Finding a match for a given elastic constant C12 in crystals of space group I4/mmm that contain selenium

This memo tracks a search over 11 crystals of space group I4/mmm that contain selenium. Target elastic constant C12: 25 GPa, within 1 GPa. Runs use PET-OMat-S in UPET 0.3.1, one crystal at a time.

Formation energy for each candidate, known from earlier calculations:

```
candidate   formation energy (eV/atom)
HgPb4Se5                         -0.45
Li6SeS2                          -1.33
BaCu2Se2                         -0.85
CdPb4Se5                         -0.53
HgPb2Te2Se                       -0.27
Cd6SnSe7                         -0.47
ZnPb2Te2Se                       -0.32
SnPb4Se5                         -0.54
BaLi2Se2                         -1.55
SnPb2SeS2                        -0.51
BaAg2Se2                         -0.86
```

For crystals of space group I4/mmm that contain selenium, earlier results show a trend: those with a higher formation energy mostly have a higher elastic constant C12. The search uses this.

Start: SnPb4Se5, with an elastic constant C12 of 46 GPa. Above target. Next candidate: Li6SeS2, whose formation energy is lower at -1.33 eV/atom. Result: 18 GPa. Below target. Next candidate: BaAg2Se2, whose formation energy is higher at -0.86 eV/atom. Result: 25 GPa. At 25 GPa, BaAg2Se2 is close enough to 25 GPa. The search ends after three runs.